The aim is to find which of 9 films with (11-20) faces has a density of states near the Fermi level of 0.552 states/eV per atom, within 0.020 states/eV per atom. The density of states near the Fermi level is calculated for one candidate at a time with PBEsol in the unnamed plane-wave code. The table below lists the mean nearest-neighbour distance of each candidate as obtained in earlier calculations.

| candidate | crystal structure | film | mean nearest-neighbour distance (Å) |
|---|---|---|---|
| Co2NiSi6(11-20) | P-3m1 | 5.7 Å | 2.280 |
| ZrTiNbN3(11-20) | P3m1 | 9.3 Å | 2.078 |
| Y4InAgHg2(11-20) | R-3m | 7.8 Å | 3.095 |
| SrLa(11-20) | WC type | 9.6 Å | 3.592 |
| HfTiCN(11-20) | R-3m | 4.7 Å | 2.128 |
| NbWCN(11-20) | P3m1 | 4.4 Å | 2.069 |
| Th3In4Hg2(11-20) | – | 7 Å, In at the surface | 3.016 |
| ZrWC2(11-20) | P-6m2 | 9.3 Å | 2.134 |
| TiTaCN(11-20) | R3m | 6.1 Å | 2.047 |

For films with (11-20) faces, a larger mean nearest-neighbour distance has in earlier results usually been accompanied by a higher density of states near the Fermi level. The next candidate was selected accordingly. The search begins with SrLa(11-20), which gives 1.856 states/eV per atom. This result is too high, so a crystal with a smaller mean nearest-neighbour distance is taken next: TiTaCN(11-20), with 2.047 Å. It gives 0.412 states/eV per atom. A linear estimate from the last two results places the target near a mean nearest-neighbour distance of 2.197 Å. The closest remaining candidate is ZrWC2(11-20) (2.134 Å), which gives 0.539 states/eV per atom. This crystal is therefore the one sought.